Finding a crystal with a set minimum direct gap among crystals that contain indium

The task was to find, among 11 crystals that contain indium, one whose minimum direct gap was 0.7 eV within 0.1 eV. Candidates were calculated one at a time with r2SCAN in VASP 6.6.1. The geometries used here came from an earlier relaxation with PBEsol. Below is the mean atomic mass of each candidate, which was known before the search.

```json
[
  {"candidate": "ScInO3", "structure": "C2/m", "mean atomic mass (u)": 41.55},
  {"candidate": "AlIn2N3", "structure": "Cmc2_1", "mean atomic mass (u)": 49.77},
  {"candidate": "SrInAs", "structure": "P3m1", "mean atomic mass (u)": 92.45},
  {"candidate": "Cs2AlInH6", "structure": "Fm-3m", "mean atomic mass (u)": 41.37},
  {"candidate": "Ca2YInSe5", "structure": "Cmc2_1", "mean atomic mass (u)": 75.42},
  {"candidate": "LuGa2InO6", "structure": "P-3m1", "mean atomic mass (u)": 52.52},
  {"candidate": "YGa2InO6", "structure": "R3", "mean atomic mass (u)": 43.92},
  {"candidate": "Y2ScInN4", "structure": "P2/m", "mean atomic mass (u)": 49.20},
  {"candidate": "AlGaIn4N6", "structure": "P3m1", "mean atomic mass (u)": 53.34},
  {"candidate": "ScInSeS2", "structure": "P2/m", "mean atomic mass (u)": 60.57},
  {"candidate": "Ga5InN6", "structure": "P2/m", "mean atomic mass (u)": 45.62}
]
```

We relied on a trend seen earlier for crystals that contain indium, where those with a higher mean atomic mass mostly had a smaller minimum direct gap. The search began with Ga5InN6, at 1.2 eV. The value exceeded the target, so we moved to a higher mean atomic mass and took LuGa2InO6 (52.52 u), which gave 2.8 eV. The step to LuGa2InO6 led away from the target, against expectation, so the mean atomic mass did not tell the whole story. The search continued. To bring the value down, we picked Ca2YInSe5, with a higher mean atomic mass of 75.42 u, and obtained 1.9 eV. Since the result was too high, we chose SrInAs, with a higher mean atomic mass of 92.45 u. It gave 0.7 eV. It met the target of 0.7 eV, so no further crystals were examined.